Picking from crystals of four elements by minimum direct gap

The question now is which of 12 crystals of four elements has a minimum direct gap of 0.595 eV, to within 0.080 eV. I calculate the minimum direct gap with PBE in VASP, one candidate at a time. For each candidate the formation energy is already available from earlier calculations. I list them here.

| candidate | formation energy (eV/atom) |
|---|---|
| Zn2HgSe2S (Imm2) | -0.52 |
| ZrTi2Pb3O9 (P4/mmm) | -2.34 |
| LiAgIBr (R3m) | -0.87 |
| Al2GaSbN2 (P2_1) | -0.46 |
| Cs2AgSbCl6 (Fm-3m) | -1.33 |
| BaHf2PbO6 (P4/mmm) | -2.97 |
| Al4GaIn2As7 (Imm2) | -0.38 |
| Sr3ZnPtO6 (R-3c) | -2.03 |
| LaLu2SbO6 (R32) | -2.89 |
| GaAgSeS (I2_12_12_1) | -0.48 |
| BaHfFe2O6 (R3) | -2.20 |
| MgPb4Se2S3 (Cm) | -0.68 |

Earlier results for crystals of four elements show that those with a higher formation energy mostly have a smaller minimum direct gap. I use this to guide my choice. Starting with LiAgIBr, I get 2.029 eV. The result is too high. The next candidate should have a higher formation energy, so I take Al4GaIn2As7, with -0.38 eV/atom, and obtain 0.556 eV. That meets the target 0.595 eV within the tolerance, so the search ends with this crystal.